# Biaxial strain in the (001) plane as a control on the density of LaTaPb2O6 (C2/m)

At which biaxial strain in the (001) plane does the density of LaTaPb2O6 (C2/m) reach 8.813 g/cm³, within 0.010 g/cm³? We answer this with r2SCAN calculations in VASP 6.6.1. The calculations can be set up for the following settings and no others: -2.4, -1.2, 0, +1.2 and +2.4 %.

The first run, at 0 %, gives 8.859 g/cm³. It is known that stretching a crystal usually lowers its density. The value so far is too high, so the next run uses +1.2 %, with a result of 8.813 g/cm³. This meets the target of 8.813 g/cm³ within the tolerance, and the search stops.